The volume per atom of crystals that contain cadmium and the choice of a candidate

This search covers 13 crystals that contain cadmium. The target is a volume per atom of 9.1 Å³, within 0.6 Å³, calculated with mBEEF in VASP 6.6.1 for one candidate at a time. The following table lists the mean atomic mass of each candidate, which is already known.

\begin{tabular}{lrr}
\hline
candidate & structure & mean atomic mass (u) \\
\hline
Cd2SiSnP4 & I-4 & 62 \\
CdSiO3 & R-3c & 38 \\
CdSiSbAs & I2\_12\_12\_1 & 84 \\
CdSiAs2 & I-42d & 73 \\
CdWS4 & I4\_1/a & 71 \\
CdSiSb2 & I-42d & 96 \\
Mg2Cd3Se5 & I-4m2 & 78 \\
AlCd2AgO4 & I-42m & 53 \\
CdHg2Se3 & Cmc2\_1 & 125 \\
CdSe & wurtzite & 96 \\
ZnCdSe2 & R3m & 84 \\
CdS & rock salt & 72 \\
CdSiAsP & I2\_12\_12\_1 & 62 \\
\hline
\end{tabular}

For crystals that contain cadmium, previous results indicate that the volume per atom is mostly larger where the mean atomic mass is higher. Candidates are chosen accordingly.

The search begins with CdWS4. Its volume per atom is calculated as 29.0 Å³. This is too high, so a crystal with a lower mean atomic mass is taken next: CdSiO3, whose mean atomic mass is 38 u. It gives 9.2 Å³. This lies within the tolerance of the target, and the crystal is the one looked for. The search ends after two runs.